## Finding the biaxial strain in the (0001) plane that gives BaSb2O6 (P-31m) the wanted band gap

We need the biaxial strain in the (0001) plane that brings the band gap of BaSb2O6 (P-31m) to 2.67 eV, within 0.02 eV. Runs are made with PBEsol in Quantum ESPRESSO 7.5. We can run at -0.8, 0, +0.8 and +1.6 % and at no other setting.

First run, at 0 %: 3.00 eV.

Too high, and one point cannot show the trend. Second run at +1.6 %: 2.68 eV.

This is within the tolerance. The search ends after two runs.